**The pressure needed for a given mean nearest-neighbour distance of Pd (fcc)**

The question here is at which pressure the mean nearest-neighbour distance of Pd (fcc) reaches 2.7390 Å, within 0.0010 Å. Calculations with r2SCAN+SOC in VASP answer it. One thing to be aware of is that the setting cannot be varied freely. Runs are possible at 0, 1.5, 3 and 6 GPa and at no other values.

A first run at 1.5 GPa gives 2.7583 Å. The current result is too high, and pressure usually brings the atoms closer together. Putting those two together, the next setting to try was 3 GPa. It gave 2.7514 Å. A straight line through the last two runs reaches the target at about 5.7 GPa. The nearest setting available is 6 GPa, which gives 2.7384 Å. This result is within the tolerance, which ends the search.

So you can follow the steps, I have put all the runs in a table in the order they were made.

```
pressure (GPa)  mean nearest-neighbour distance (Å)
1.5                                          2.7583
3                                            2.7514
6                                            2.7384
```